I was looking for one among 11 crystals of space group Pm with a Young's modulus of 138.5 GPa, to within 10.0 GPa. Each candidate was calculated in turn in UPET using PET-OMAD-S. Earlier calculations had given the mean nearest-neighbour distance for every candidate, listed below.

```
candidate        mean nearest-neighbour distance (Å)
Al8InBSb4As6                                    2.45
Ti4B3C                                          2.04
Al2Ga2In4Sb3As5                                 2.56
Mg2Hg2Te3Se                                     2.70
Cu4Bi3SbS8                                      2.34
Cd3HgTe3S                                       2.67
ScAlGaBP4                                       2.18
TiPtSiGe                                        2.53
ScHfTi2Si4                                      2.51
HfSi4GeN8                                       1.76
Al5GaN6                                         1.90
```

Among crystals of space group Pm, earlier results showed mean nearest-neighbour distance and Young's modulus mostly moving in opposite directions: a larger mean nearest-neighbour distance usually meant a lower Young's modulus. This guided the choice.

1. The search began with Al2Ga2In4Sb3As5, for which I got 61.0 GPa.
2. Too low, so I moved to a smaller mean nearest-neighbour distance and tried Cu4Bi3SbS8, whose mean nearest-neighbour distance is 2.34 Å. The result was 63.4 GPa.
3. Since the value was too low, I went for ScAlGaBP4, with a smaller mean nearest-neighbour distance of 2.18 Å. It came out at 85.9 GPa.
4. Joining the last two results with a straight line gave about 1.81 Å for the mean nearest-neighbour distance needed. I picked HfSi4GeN8 (1.76 Å), the nearest one left, and got 141.0 GPa.

The result was within the tolerance, so the search among the crystals ended here after four runs.